To locate the share of S replaced by Se that brings the formation energy of Li3SbS3 (R-3) to −0.9218 eV/atom (tolerance 0.0050 eV/atom), we carried out a series of PBEsol calculations with GPAW. Calculations are available only at the following settings: 0, 16.7, 50, 83.3 and 100 %.

An initial calculation at 83.3 % yields −0.8562 eV/atom. This lies above the target. A second run at 16.7 %, needed to determine the direction of change, yields −0.9221 eV/atom. The tolerance is thus satisfied, and the search terminates after two runs. The exact target of −0.9218 eV/atom corresponds, by interpolation between the runs, to about 17.0 %.